Sought here is the number of layers that gives HfSe2 (CdI2 type) a band gap of 1.047 eV within 0.010 eV. The values come from GLLB-SC in GPAW 26.7.0. Relaxation of the structures had been done with PBE+D3(BJ) ahead of these runs. At settings other than 1, 2, 3 and 4 layers, no runs can be done.

Starting at 4 layers yields 1.012 eV. Too low: that was the outcome of the first run, made at the end of the available range. With the search now confined to one side, 3 layers is tried next and gives 1.044 eV. This falls within the tolerance, so the search for 1.047 eV ends with two runs.